Here the question was which of 12 crystals of space group C2 reaches a formation energy of -0.90 eV/atom, to within 0.08 eV/atom. The candidates were done one after another with PBE in VASP.

From earlier calculations, the mean nearest-neighbour distance of each candidate is already known:

```
candidate     mean nearest-neighbour distance (Å)
Si2SnCO8                                   1.5658
Al2Ga4As3P2N                               2.2443
Ta3Nb3PN5                                  2.2220
YScSi2O7                                   1.7406
CdSi2PbO7                                  1.7465
In2Ag2Se3S                                 2.5752
AlIn4Sb2As3                                2.6312
CsNiAs2Te7                                 2.7776
Bi2AsPO8                                   1.7386
NaYC2O6                                    1.5080
TiVSi3Ge                                   2.5283
AlFeN2O8                                   1.4601
```

A helpful pattern from earlier work on crystals of space group C2 is that those with a larger mean nearest-neighbour distance mostly have a higher formation energy. We can use that to decide which candidate to try. The search begins with TiVSi3Ge. Its formation energy is -0.43 eV/atom. The result is above the target. I therefore moved to a crystal with a smaller mean nearest-neighbour distance, namely Ta3Nb3PN5 (2.2220 Å), which gives -0.95 eV/atom. This is close enough to the target of -0.90 eV/atom, so the search ends here, after two runs.